We calculate the band gap of 14 crystals of space group C2 that contain oxygen one by one with PBEsol in VASP 6.6.1 until one reaches 3.71 eV within 0.20 eV. For each candidate, the formation energy is already known from earlier calculations:

```
candidate	formation energy (eV/atom)
Ta3NbGa4O16	-2.5077
MgZn2O3	-1.8888
SiGeSn2O8	-1.8237
MgCdAs2O7	-1.5907
FeCuP2O7	-1.7845
LaY3Te4O4	-2.3571
LuScGe2O7	-2.7025
Ti2CO6	-2.3924
InCuH2O2	-0.7046
Na4IrRuO6	-1.3293
Na3LiAl4O8	-2.6546
HfSiGe2O8	-2.3701
ScInCu2W4O16	-2.0817
Y2ScCu2AgO6	-2.3901
```

For crystals of space group C2 that contain oxygen, earlier results show that the band gap mostly falls as the formation energy rises, with a higher formation energy giving a smaller band gap. This steers the search.

1. The search begins with LaY3Te4O4. Its band gap is 0.00 eV.
2. Too low. We therefore turn to LuScGe2O7, whose formation energy is lower at −2.7025 eV/atom, and obtain 4.03 eV.
3. The linear estimate through the last two points is a formation energy of −2.6751 eV/atom. The nearest candidate still open is Na3LiAl4O8, with −2.6546 eV/atom. The result is 3.81 eV.

With this result the crystal matches 3.71 eV, and the search stops after three runs.